At what biaxial strain in the (001) plane does the band gap of Mg2SiSnN4 (C2) come to 2.59 eV, within 0.02 eV? This is settled by calculations with r2SCAN in GPAW 26.7.0. Runs could be performed at 0, +1.2, +2.4 and +3.6 % and at no other settings.

At +2.4 %, the first run yields 2.44 eV.

This is too low, and a single run does not show which way to go, so a second run is made at +3.6 %. It gives 2.29 eV.

By a linear estimate from the last two runs, the target lies at about +1.2 %. The nearest setting, +1.2 %, yields 2.59 eV.

The search thus ends after three runs, the target of 2.59 eV being met within the tolerance.

Each run described above appears in the table below, in the order carried out.

| strain (%) | band gap (eV) |
|---|---|
| 2.4 | 2.44 |
| 3.6 | 2.29 |
| 1.2 | 2.59 |